## Which of the crystals that contain molybdenum has the wanted mean nearest-neighbour distance

The target is a mean nearest-neighbour distance of 2.40 Å, within 0.01 Å, and the candidates are 14 crystals that contain molybdenum. Calculations with PBE+D3(BJ) in VASP are run for one of them at a time. Each candidate's mean atomic mass is known in advance. Here they are.

| candidate | mean atomic mass (u) |
|---|---|
| MoSnSe4 (P-6m2) | 88.4 |
| WMoTe4 (C2/m) | 131.7 |
| TaMo3Se3S5 (Pm) | 72.2 |
| TaMoTe3S (P3m1) | 115.3 |
| NbReMo2S8 (Pm) | 60.6 |
| Mo4Se7S (Cm) | 80.7 |
| TaMoS4 (P-3m1) | 67.5 |
| W3MoTe7Se (Pm) | 135.0 |
| MoSnSe2S2 (P3m1) | 72.8 |
| TaMoS4 (Pm) | 67.5 |
| TaWMo2Se8 (Pmm2) | 99.0 |
| W3MoSe4S4 (P3m1) | 91.0 |
| W3MoSe2S6 (Cm) | 83.1 |
| WMoS4 (R3m) | 68.0 |

Earlier results for crystals that contain molybdenum show that those with a higher mean atomic mass mostly have a larger mean nearest-neighbour distance, and this guides the choice.

We start with MoSnSe4, which gives 2.64 Å.

Since the value is too high, we pick a candidate with a lower mean atomic mass. That is NbReMo2S8, at 60.6 u, which yields 2.40 Å.

This is the crystal we were looking for, and the search ends here.